NaAuTe (P6_3/mmc): strain along [0001] under uniaxial stress required for a target uniaxial stress

The strain along [0001] under uniaxial stress is sought at which NaAuTe (P6_3/mmc) has a uniaxial stress of 0.12 GPa, within 0.02 GPa, using calculations with PBE in GPAW 26.7.0. Runs could be performed at -1, -0.5, +0.5 and +1 % and at no other settings.

The initial run at +1 % yields 0.23 GPa.

It is known that more stretching needs more tensile stress. As the current value is too high, the next run uses −0.5 % and gives −0.12 GPa.

By a linear estimate from the last two runs, the target lies at about +0.53 %. The nearest setting, +0.5 %, yields 0.12 GPa.

This lies within the tolerance, and the search ends after three runs.